The minimum direct gap of Mg2SiGeN4 (P2_1) and the biaxial strain in the (010) plane that delivers it

Calculations with PBE0@PBE, run in GPAW, are used to find the biaxial strain in the (010) plane that brings the minimum direct gap of Mg2SiGeN4 (P2_1) to 5.74 eV, allowing 0.02 eV either way. Before any of these values were calculated, the structures were relaxed using PBEsol. Only certain settings are open to the calculations here, namely -1, -0.5, 0, +0.5 and +1 %.

We begin at 0 %, which yields 5.65 eV. The value falls short of the target. With only one point, the direction is not yet clear, so we try -1 % next, which yields 5.84 eV. A linear estimate from the last two runs points to roughly -0.47 %, so the next run is at -0.5 %, the nearest available, giving 5.75 eV. Close enough to the target of 5.74 eV, that result ends the search.